I looked for the pressure that gives YVSe2O2 (P-4m2) a lattice parameter c of 8.5173 Å, allowing 0.0300 Å either way. The calculations use PBE in GPAW 26.7.0. The available runs cover 0, 1.5, 3 and 6 GPa and nothing in between.

At 0 GPa the result is 9.1558 Å.

With the value too high, I used what is known from physics: pressure usually shortens the lattice parameters. That pointed me to 1.5 GPa, and the run gave 8.8916 Å.

By a linear estimate from the last two runs, the target lies near 3.6 GPa. I run the closest available setting, 3 GPa, and get 8.7334 Å.

Drawing a straight line through the last two results puts the target at about 5.0 GPa. At 6 GPa, the nearest setting I can use, the result is 8.5240 Å.

This lies close enough to the target of 8.5173 Å, and I stopped after four runs.